## Finding the biaxial strain in the (0001) plane that gives Pb4SeS3 (R-3m) a chosen density

The aim here is to find the biaxial strain in the (0001) plane that gives Pb4SeS3 (R-3m) a density of 7.716 g/cm³, within 0.010 g/cm³. All runs use PET-OMat-S, in UPET. The available runs are limited to -3, -2, -1 and 0 %.

Starting at -2 %, the value is 7.642 g/cm³.
The result so far is too low. Since stretching a crystal usually lowers its density, the next setting is -3 %. It gives 7.720 g/cm³.
This meets the target of 7.716 g/cm³ within the tolerance. The search is complete.
Interpolation between the runs puts the exact value of 7.716 g/cm³ at about -2.95 %.